# Setting the lattice parameter c of Li2TaNbO6 (R3) by variation of pressure

Calculations with PET-OMat-S, performed in UPET 0.3.1, were used to establish at which pressure the lattice parameter c of Li2TaNbO6 (R3) came to 13.98 Å within a tolerance of 0.04 Å. The calculations were restricted to 0, 2.5, 5, 7.5 and 10 GPa, and no other settings were available.

At 0 GPa, the initial calculation yielded 14.47 Å.

The current value was too high, and because pressure usually shortens the lattice parameters, the search turned to the side this implied. At 2.5 GPa the result was 14.20 Å.

The last two results, joined by a straight line, pointed to roughly 4.5 GPa. Since 5 GPa was the nearest available setting, the run was made there, giving 13.97 Å.

This met the target of 13.98 Å within the tolerance, and no further runs were made.